Question: at which thickness of a film with (110) faces does the minimum direct gap of AlN (zinc blende) reach 4.186 eV, within 0.040 eV? Answered by calculations with HSE06@PBE in GPAW 26.7.0. Before these calculations, each structure was relaxed with PBEsol. Runs can be set up at 4.6, 6.2, 7.7 and 9.3 Å. Intermediate settings are not possible.

Starting at 7.7 Å, the result is 3.974 eV. The value is below the target, and the direction is not yet known. Second run at 4.6 Å gives 3.405 eV. Wrong direction. Run at 9.3 Å, on the other side, gives 4.164 eV. That meets the target 4.186 eV within tolerance. Search stopped after three runs.